At which biaxial strain in the (0001) plane does the in-plane stress of SnSeS (P3m1) come to 1.0 GPa, within 0.2 GPa? This is determined by calculations with PET-MAD-S 1.6+D3(BJ) in UPET 0.3.1. No settings other than -1.5, -0.75, +0.75 and +1.5 % can be run.

Run 1 at +1.5 %: 2.1 GPa. Status: the value is too high. It is known that more stretching needs more tensile stress. Setting −0.75 % lies on the side this indicates, and its result is −1.1 GPa. The last two runs, joined by a straight line, point to roughly +0.73 %. Run at +0.75 %: 1.1 GPa. The search ends here, since the result is close enough to the target. Total: three runs.